The question was at which shear strain between [001] and [010] the minimum direct gap of AlGaIn4P6 (Cm) reached 0.948 eV, within 0.004 eV. We answered it with PBE+D3(BJ) calculations in CP2K. The crystal structures had been relaxed with PBEsol before these calculations. We could run the calculations at 0, +1.12, +2.25 and +3.38 % and at no other settings.

A first run at 0 % came out at 1.033 eV. The first run sat at the edge of the available settings, and its value came out too high. That left one side to search. +1.12 % came next and gave 1.006 eV.

We drew a straight line through the last two results. It hit the target near +3.5 %. We ran the closest setting, +3.38 %, and got 0.949 eV. That met the tolerance. The search was over after three runs.

For reference, every run is listed below in the order it was made.

| strain (%) | minimum direct gap (eV) |
|---|---|
| 0 | 1.033 |
| 1.12 | 1.006 |
| 3.38 | 0.949 |